Search over strain along [001] under uniaxial stress for a target volume per atom of LaPdRuSn2 (I-4m2)

Search over strain along [001] under uniaxial stress for LaPdRuSn2 (I-4m2). Target volume per atom: 21.793 Å³ within 0.008 Å³. Each run is a PET-OMAD-S calculation in UPET 0.3.1. The choice is limited to -1.6, -0.8, 0, +0.8 and +1.6 %. Runs at other settings are not possible.

The first run is at 0 %. It gives 21.821 Å³.

Current value: too high. Since stretching a crystal usually gives it more volume, the search moves toward -0.8 %. The run at -0.8 % gives 21.788 Å³.

This is within the tolerance. The search ends here.

Interpolation between the runs puts exactly 21.793 Å³ at about -0.679 %.